I am looking for the biaxial strain in the (010) plane at which the band gap of Ga8GeSnO16 (P-1) comes to 2.886 eV (within 0.010 eV), using SCAN in VASP 6.6.1. All structures were relaxed beforehand with r2SCAN, and I kept them fixed for the calculations reported here. Runs are possible only at -3, -2, -1 and 0 %, so the answer has to come from these settings.

At -1 % I get 2.816 eV.

The value is too low so far. With only one point the direction is unknown, so next I calculated at -3 % and got 2.963 eV.

From a straight line through the two most recent points, the target should be near -2.0 %. Running at -2 %, the closest available setting, gives 2.892 eV.

With that, the target of 2.886 eV is met within the tolerance, after three runs in total.